### Selecting from films with (010) faces that contain oxygen by electron affinity

The aim is to find, among 16 films with (010) faces that contain oxygen, a crystal whose electron affinity is 4.92 eV to within 0.20 eV. Candidates are calculated one after another using PBE in GPAW. Earlier calculations provide the mean nearest-neighbour distance for every candidate, as given in the following table.

| candidate | crystal structure | film | mean nearest-neighbour distance (Å) |
|---|---|---|---|
| SiGeO4(010) | Cmmm | 12.4 Å | 1.818 |
| ZrGeO4(010) | P2_1/m | 7.4 Å | 1.860 |
| ZrHf2TiO8(010) | Cmm2 | 6.8 Å | 1.960 |
| YTaO4(010) | P2/c | 11.1 Å | 1.972 |
| Sr2HfO4(010) | Pbam | 5.2 Å | 2.166 |
| TiSiO4(010) | Cmmm | 12.7 Å | 1.825 |
| Mg4CdO5(010) | Immm | 4.4 Å | 2.144 |
| HfSiO4(010) | Cmmm | 16.4 Å | 1.870 |
| ZrHfO4(010) | P2_1/m | 7.2 Å | 2.022 |
| SnSiO4(010) | Cmmm | 6.5 Å | 1.866 |
| GeSnO4(010) | Cmmm | 13.3 Å | 1.956 |
| Zn2CdO3(010) | Imm2 | 15.3 Å | 2.001 |
| Ag2O3(010) | Fdd2 | 9.7 Å | 1.987 |
| TiVO4(010) | Cmmm | 6.6 Å | 1.851 |
| HfSnO4(010) | Cmmm | 6.9 Å | 2.013 |
| Ba2LaTaO6(010) | C2/m | 9.2 Å | 2.169 |

Previous calculations on films with (010) faces that contain oxygen show that a smaller electron affinity is mostly found together with a larger mean nearest-neighbour distance. The next candidate is chosen with this in mind. The first result, for Sr2HfO4(010), is 1.59 eV. The value lies below the target. Moving to a smaller mean nearest-neighbour distance, the next choice is GeSnO4(010) (mean nearest-neighbour distance: 1.956 Å), with the result 6.60 eV. The straight line through the two most recent results reaches the target near a mean nearest-neighbour distance of 2.026 Å. ZrHfO4(010), with 2.022 Å, is the closest candidate left. Its result is 2.34 eV. A straight line through the last two results puts the target at a mean nearest-neighbour distance of about 1.982 Å. Of the remaining candidates, Ag2O3(010) comes closest (1.987 Å), and it gives 6.40 eV. A linear estimate places the target at a mean nearest-neighbour distance of about 2.000 Å. The closest remaining choice, Zn2CdO3(010) with 2.001 Å, returns 5.45 eV. The result is too high, so a crystal with a larger mean nearest-neighbour distance is taken next: HfSnO4(010), with a mean nearest-neighbour distance of 2.013 Å. It gives 4.92 eV. This crystal therefore meets the requirement, and the search concludes after six runs.